The task was to find which of 14 crystals that contain rhenium had a volume per atom of 21.4 Å³, within 0.2 Å³. The volume per atom was calculated with r2SCAN+D3(BJ) in GPAW for one candidate at a time. Before the search began, the mean atomic mass of each candidate was known. It is given below.

| candidate | structure | mean atomic mass (u) |
|---|---|---|
| TiReTe2S2 | P3m1 | 92 |
| ReMoS4 | P2_1/m | 68 |
| ReTeS | P-6m2 | 115 |
| NbReSe2S2 | P-6m2 | 84 |
| ReSnSe2S2 | P3m1 | 88 |
| NbReTe2S2 | Pmn2_1 | 100 |
| Re2TeSeS2 | P3m1 | 107 |
| ReMoSe4 | Cm | 100 |
| ReMoSe2S2 | P-6m2 | 84 |
| ReMoP2I2 | Pmc2_1 | 100 |
| ReMoTe2Se2 | P3m1 | 116 |
| ReMoS4 | Pm | 68 |
| ReMoSe4 | P2_1/m | 100 |
| ReMoTe4 | P2_1/m | 132 |

For crystals that contain rhenium, earlier results had shown that a higher mean atomic mass mostly went with a larger volume per atom. The next candidate was chosen with this in mind. First, ReMoTe4 was calculated, giving a volume per atom of 25.4 Å³. The value was too high. The next candidate therefore had a lower mean atomic mass: NbReTe2S2, with 100 u, which gave 22.1 Å³. The last two results, joined by a straight line, pointed to a mean atomic mass of about 93 u. The next candidate was therefore TiReTe2S2, with 92 u, and it gave 22.1 Å³. Since the result was above the target, I moved to a lower mean atomic mass and took NbReSe2S2 (84 u). This gave 19.8 Å³. A linear estimate from the last two results placed the target at a mean atomic mass of about 90 u. The nearest candidate left was ReSnSe2S2 (88 u), which gave 21.4 Å³. This crystal was therefore the one sought, found after five runs.